We calculate the surface energy of 9 films that contain tin one by one with PBE in GPAW 26.7.0 until one reaches 1.8 J/m² within 0.1 J/m². The candidates and their mean nearest-neighbour distances, known from earlier calculations, appear in the table.

| candidate | crystal structure | film | mean nearest-neighbour distance (Å) |
|---|---|---|---|
| Si5SnC6(10-10) | P31m | 9.5 Å | 1.864 |
| Ti3Sn(001) | Cmcm | 4.7 Å | 2.745 |
| CuPtSn2(010) | Pnnm | 14.3 Å | 2.667 |
| CuSnAs2(110) | I-42d | 4.1 Å | 2.410 |
| GeSnTeS(010) | Cm | 8.4 Å | 2.620 |
| HfSnO4(010) | Pnc2 | 7.3 Å | 2.013 |
| Sn3N4(0001) | P6_3/m | 5.2 Å | 2.024 |
| SnPb2SeS2(11-20) | P3m1 | 6.4 Å | 2.654 |
| GeSnSe2(11-20) | R3m | 8.2 Å | 2.651 |

The choice follows a trend from earlier results for films that contain tin: where the mean nearest-neighbour distance is larger, the surface energy is mostly lower.

The first candidate is CuPtSn2(010), and its surface energy comes out at 0.8 J/m².

We are below the target and move to a smaller mean nearest-neighbour distance: Sn3N4(0001), at 2.024 Å, yields 1.6 J/m².

To bring the value up, we take Si5SnC6(10-10), a crystal with a smaller mean nearest-neighbour distance of 1.864 Å. The result is 2.4 J/m².

By linear estimate from the last two results, the target lies near a mean nearest-neighbour distance of 1.984 Å. The closest remaining candidate, HfSnO4(010) at 2.013 Å, gives 1.7 J/m².

This is the crystal in question, and the search ends after four runs.